Target: a lattice parameter a of 4.09 Å (tolerance 0.02 Å) for MnSb (NiAs type), adjusted through the share of Sb replaced by As. Method: PBE, VASP. The computed settings are restricted to 0, 25, 50, 75 and 100 %.

At 25 %, the first calculation yields 3.99 Å.

Too low. With only one run, the direction is unknown, so 0 % was tried next. The result is 4.10 Å.

The deviation from the target of 4.09 Å is within the tolerance, and the search ends after two runs.